We sought the pressure at which the density of GaBP2 (P-4m2) reaches 4.14 g/cm³, within 0.03 g/cm³, using PBEsol+D3(BJ) calculations in SIESTA. No setting other than 0, 5, 10, 15 and 20 GPa is accessible to the calculations.

The initial run at 0 GPa resulted in 3.84 g/cm³.

So far the result is too low. It is known that pressure raises the density. The search therefore moves to 5 GPa. There the value is 3.99 g/cm³.

From the last two runs, a linear estimate puts the target at about 10.0 GPa. The run at the nearest setting, 10 GPa, yielded 4.13 g/cm³.

This meets the tolerance. In total, the search required three runs.

The table below lists all runs described above in the order in which they were performed.

```
pressure (GPa),density (g/cm³)
0,3.84
5,3.99
10,4.13
```